## Search among crystals that contain aluminium for a given band gap

Which of 14 crystals that contain aluminium has a band gap of 1.116 eV within 0.100 eV? Band gap is calculated one candidate at a time with AM05 in SIESTA 5.4.2. Prior structure relaxation: PBEsol.

Already known mean atomic mass per candidate:

```json
[
  {"candidate": "GaAlP2", "structure": "P3m1", "mean atomic mass (u)": 39.66},
  {"candidate": "Al3Co", "structure": "R-3m", "mean atomic mass (u)": 34.97},
  {"candidate": "AlGaW6", "structure": "Pm-3", "mean atomic mass (u)": 149.97},
  {"candidate": "ScAl6GaN8", "structure": "F-43m", "mean atomic mass (u)": 24.29},
  {"candidate": "LaAl2BiO6", "structure": "Fm-3m", "mean atomic mass (u)": 49.78},
  {"candidate": "MgTiAl2O6", "structure": "P4/mmm", "mean atomic mass (u)": 22.21},
  {"candidate": "Al6Pt6W", "structure": "Cm", "mean atomic mass (u)": 116.63},
  {"candidate": "Al5As4P", "structure": "I-4m2", "mean atomic mass (u)": 46.56},
  {"candidate": "Al2GaP2N", "structure": "Imm2", "mean atomic mass (u)": 33.27},
  {"candidate": "Cr6AlGa", "structure": "Pm-3", "mean atomic mass (u)": 51.09},
  {"candidate": "Al3Ga3As2P4", "structure": "Cm", "mean atomic mass (u)": 46.99},
  {"candidate": "GaAlAs2", "structure": "P-4m2", "mean atomic mass (u)": 61.64},
  {"candidate": "ZnAl2O4", "structure": "spinel", "mean atomic mass (u)": 26.19},
  {"candidate": "ScAl2GaN4", "structure": "Cm", "mean atomic mass (u)": 28.08}
]
```

Earlier results for crystals that contain aluminium show that a higher mean atomic mass mostly goes with a smaller band gap. This guides the choice of candidates. ScAl2GaN4 first. Its band gap comes out as 3.098 eV. The value is above the target, so the next candidate has a higher mean atomic mass. This is GaAlAs2 (61.64 u), which gives 1.155 eV. This crystal is the one looked for, and the search ends here.